Volume per atom of Ni6Cu2PdSn3 (P-3m1) as a function of pressure

This entry determines the pressure at which Ni6Cu2PdSn3 (P-3m1) attains a volume per atom of 12.89 Å³, within a tolerance of 0.02 Å³. The calculations use r2SCAN and were run in the unnamed code. It should be understood that results can be obtained solely at 0, 1.5, 3, 4.5 and 6 GPa.

A first calculation at 0 GPa yields 13.22 Å³. The value obtained so far is too high. Since pressure lowers the volume per atom, the next run is made at 3 GPa, which gives 13.00 Å³.

A linear estimate from the last two results places the target near 4.5 GPa. The run is therefore made at 4.5 GPa, the closest setting available, and yields 12.90 Å³. This result agrees with the target of 12.89 Å³ within the tolerance, and the search ends after three runs.